## Mean nearest-neighbour distance of MgInNi2 (Heusler) as a function of biaxial strain in the (001) plane

At what biaxial strain in the (001) plane does the mean nearest-neighbour distance of MgInNi2 (Heusler) come to 2.639 Å, within 0.001 Å? Calculations with AM05 in VASP 6.6.1 answer this. The runs are restricted to -1.5, -0.75, 0, +0.75 and +1.5 %.

At -1.5 % the result is 2.636 Å. The result is too low, and because stretching a crystal usually moves its atoms apart, the correction points toward 0 %. The run there gives 2.641 Å. A straight line through the last two runs reaches the target at about -0.60 %, and the nearest available setting, -0.75 %, gives 2.639 Å. This is within the tolerance of the target, and the search ends.